We ask at which biaxial strain in the (001) plane the strain normal to the plane of SnSiO4 (I4_1md) reaches −0.63 % within 0.10 %, and answer this with MACE-MPA-0 calculations in MACE. We compute this quantity only at -2.4, -1.2, +1.2 and +2.4 %.

A first calculation at +2.4 % gives −1.21 %. Because a crystal that is stretched in a plane usually gets thinner across it and the present value is too low, we choose +1.2 % as the next setting. It gives −0.64 %. With this value inside the tolerance around the target of −0.63 %, the search concludes.